**On the share of Te replaced by Se required for a given volume per atom of FeTe2 (Pnnm)**

The question considered here is which share of Te replaced by Se gives FeTe2 (Pnnm) a volume per atom of 20.4 Å³, to within 0.2 Å³. It is answered with LDA calculations carried out in CP2K 2026.2. The set of settings at which calculations were possible is limited to 0, 25, 50, 75 and 100 %.

The first calculation, at 75 %, gives 16.9 Å³. Being too low, the first value calls for a second run, since the appropriate direction cannot be inferred from one result. At 25 %, the value is 19.3 Å³. The last two results, joined by a straight line, indicate a setting of about 2 %. The next run uses the closest available value, 0 %, and gives 20.5 Å³. The target is thus reached within the tolerance, and the search ends here.